**Determination of the share of Si replaced by Ge that gives Si (P6_3/mmc) the required lattice parameter a**

At which share of Si replaced by Ge does Si (P6_3/mmc) attain a lattice parameter a of 4.00 Å, within a tolerance of 0.01 Å? Calculations with r2SCAN in the unnamed plane-wave code are used to answer this. Calculations are available only at the following settings: 0, 25, 50, 75 and 100 %.

At 75 %, the starting point, the calculation returns 3.95 Å. As the value is too low and its dependence on the setting is not yet known, the next run is made at 25 %, with the result 3.87 Å. The last step went in the wrong direction, so the next run is made on the other side, at 100 %. It gives 4.00 Å. As this lies within the tolerance, the search terminates here.